One at a time, 13 crystals of three elements are examined with AM05 in VASP 6.6.1 to find a crystal whose density comes to 3.137 g/cm³, within 0.300 g/cm³. Each candidate's mean atomic mass is known from the outset and appears in the table below.

| candidate | structure | mean atomic mass (u) |
|---|---|---|
| YAlO3 | cubic perovskite | 33 |
| CsGeI3 | cubic perovskite | 117 |
| ScPtSb | half-Heusler | 121 |
| Sc2GaC2 | I4/mmm | 37 |
| NiIrGe | P4/nmm | 108 |
| Al2NiS4 | C2/m | 34 |
| BaMgSi | P4/nmm | 63 |
| Zr3TiO8 | Pm-3m | 37 |
| Cs2MoCl6 | Fm-3m | 64 |
| BC2N | Pmm2 | 12 |
| GaH2F | P4/mmm | 23 |
| LaIrGe | I4_1md | 135 |
| SiGe2Sn | Pmm2 | 73 |

Earlier results for crystals of three elements show that those with a higher mean atomic mass mostly also have a higher density, and this guides the choice among the candidates.

For CsGeI3, the first crystal examined, the result is 4.655 g/cm³. Since the value is too high, the next candidate should have a lower mean atomic mass. NiIrGe, with 108 u, gives 13.758 g/cm³. Contrary to expectation, NiIrGe lies further from the target. The mean atomic mass alone does not decide the outcome, and the search goes on. With the value above the target, GaH2F is chosen for its lower mean atomic mass of 23 u. Its result is 3.263 g/cm³. With this value close to 3.137 g/cm³, the search has found its crystal after three runs.